Which strain along [0001] under uniaxial stress puts the volume per atom of YSc2In2N5 (R3m) at 12.37 Å³, within 0.01 Å³? Calculations with PET-OMAD-S in UPET 0.3.1 settle it. Runs are only available at 0, +0.75, +1.5 and +2.25 %.

Starting at 0 %: 12.32 Å³.

So far the result is too low. Because stretching a crystal usually gives it more volume, the setting moves to +0.75 %, which gives 12.37 Å³. That is within the tolerance, so the search stops here.